**Selecting from crystals of four elements by density**

I wanted to find which of 14 crystals of four elements has a density of 2.5 g/cm³, within 0.2 g/cm³, calculating the density for one candidate at a time with MACE-MPA-0 in MACE.

Below, each candidate is shown with its mean atomic mass, known in advance.

| candidate | mean atomic mass (u) |
|---|---|
| Zr2HfSiO8 (Pm) | 43 |
| GdAl2GaO6 (Cm) | 38 |
| CsTlBi2O4 (C2) | 102 |
| Ga5Sb2AsN2 (C2) | 70 |
| NaLiAl2O4 (Pc) | 18 |
| Ti2NiPtSi2 (P2_1/m) | 68 |
| Cd3Ge3Te5S (Pmmm) | 102 |
| GaInB2N4 (P2/m) | 33 |
| Ti2MoSnS8 (C2/m) | 47 |
| ScTaSbP (P6_3mc) | 95 |
| ZrIr2MoSi2 (Pmc2_1) | 105 |
| Na10In2Se7S (Pm) | 52 |
| MgAg2GeSe4 (Ama2) | 79 |
| Mn2AsPO8 (Amm2) | 29 |

Earlier results for crystals of four elements link the two properties: a higher mean atomic mass mostly means a higher density. I pick the candidate accordingly.

My first calculation was for Cd3Ge3Te5S. It gave 6.3 g/cm³.

The result is above the target. Next came Na10In2Se7S, with a lower mean atomic mass of 52 u, which gave 3.2 g/cm³.

The two latest results, joined by a straight line, point to a mean atomic mass of roughly 41 u. I chose Zr2HfSiO8, whose mean atomic mass of 43 u is closest, and got 6.1 g/cm³.

For Zr2HfSiO8 the value moved the wrong way, so the mean atomic mass is only a rough guide. The search continued. To bring the value down, I picked Mn2AsPO8, with a lower mean atomic mass (29 u), and got 3.9 g/cm³.

Linear estimate: mean atomic mass of about 20 u. Nearest remaining candidate: NaLiAl2O4, 18 u. Result: 2.6 g/cm³.

The calculation for NaLiAl2O4 gave 2.6 g/cm³, which meets the target of 2.5 g/cm³. The search took five runs.